At what pressure does the volume per atom of ZnSe (zinc blende) reach 23.181 Å³, within 0.030 Å³? We answer this with PBE calculations in Quantum ESPRESSO 7.5. Only 0, 0.5, 1 and 1.5 GPa can be used as settings for the runs.

A first calculation at 0 GPa yields 23.559 Å³. The value so far is too high. Since pressure lowers the volume per atom, the next run uses 1 GPa, which gives 23.178 Å³. That falls within the tolerance, which ends the search after two runs.